Selecting one of the crystals of four elements by its Debye temperature

Which of 16 crystals of four elements has a Debye temperature of 542.5 K, within 10.0 K? The Debye temperature is calculated for one candidate at a time with MACE-MPA-0 in MACE. The table below gives the volume per atom of each candidate, taken from earlier calculations.

```
candidate    structure  volume per atom (Å³)
TiTa2VC4        P4/mmm                 10.41
HfSi2SnO8           P1                 19.33
SrSn2PbO6       P4/mmm                 13.89
Sr2LaIrO6          R-3                 15.17
MgCdSe2O8         C2/m                 14.02
Mn2AlGaSn2        P4mm                 17.84
La2YScO6            Pm                 16.93
NaNb2FeO6       P4/mmm                 12.93
ScAlIn2O6           R3                 11.66
LaScCO             R3m                 15.28
Sc2TiInO6           R3                 11.94
GdTlTeSe           R3m                 33.17
HfTi3Al2C2        P3m1                 14.60
MgZn2HgO4           Cm                 13.67
NiPt2RuSi4          Pm                 14.24
NiPd3Pt2Ge3         Pm                 15.02
```

The candidates are crystals of four elements. In earlier results for such crystals, a larger volume per atom mostly went with a lower Debye temperature. This rule guides the search.

The first candidate is MgZn2HgO4. Its Debye temperature comes out at 302.1 K.

The result lies below the target. Next is TiTa2VC4, with a smaller volume per atom of 10.41 Å³. It gives 695.2 K.

By a straight line through the last two results, the target lies near a volume per atom of 11.68 Å³. ScAlIn2O6 comes closest among the rest (11.66 Å³) and gives 542.2 K.

This crystal matches the target. The search ends after three runs.